Using GPAW 26.7.0 with PBEsol, candidates among 15 crystals of space group Fm-3m that contain oxygen are calculated one by one until one has an effective electron mass of 0.494 mₑ, within 0.010 mₑ. Listed here: band gap for every candidate, taken from earlier calculations.

| candidate | band gap (eV) |
|---|---|
| Ca2NbAlO6 | 3.04 |
| HfSnPb2O6 | 2.50 |
| Sr2ZrPbO6 | 2.80 |
| BaSrZr2O6 | 3.21 |
| Sr2InPO6 | 1.44 |
| SrCaZr2O6 | 3.29 |
| Na6Se2ClO8F | 3.89 |
| K2TaSbO6 | 2.71 |
| Mg2ZrSnO6 | 0.95 |
| ZrHfPb2O6 | 2.33 |
| SnAsO3 | 0.48 |
| Na2NbBiO6 | 0.97 |
| Ba2HfPbO6 | 2.41 |
| TaPb2BiO6 | 0.39 |
| TaAlGe2O6 | 2.00 |

For crystals of space group Fm-3m that contain oxygen, earlier results link a larger band gap with a larger effective electron mass in most cases. Candidates are picked with this in mind.

1. Run 1 is HfSnPb2O6. Result: 0.276 mₑ.
2. The result lies below the target. The next candidate therefore has a larger band gap: SrCaZr2O6, at 3.29 eV, which gives 0.496 mₑ.

This crystal fits the target, and the search ends after two runs.